At which pressure does the band gap of H4C5 (P2_1/c) come to 2.801 eV, within 0.007 eV? The search answers this with rVV10 calculations in VASP 6.6.1. Calculations are available only at 0, 0.5, 1 and 1.5 GPa.

The search starts at 1.5 GPa. The result is 2.755 eV. A value that is too low came from the first run. That run used a setting at the end of the range. The remaining candidates all lie on one side. 0.5 GPa comes next. The result is 2.844 eV. A linear estimate from the last two runs puts the target near 0.98 GPa. The closest setting that can be used is 1 GPa. The run there gives 2.800 eV. The target of 2.801 eV is reached within the tolerance. The search ends after three runs.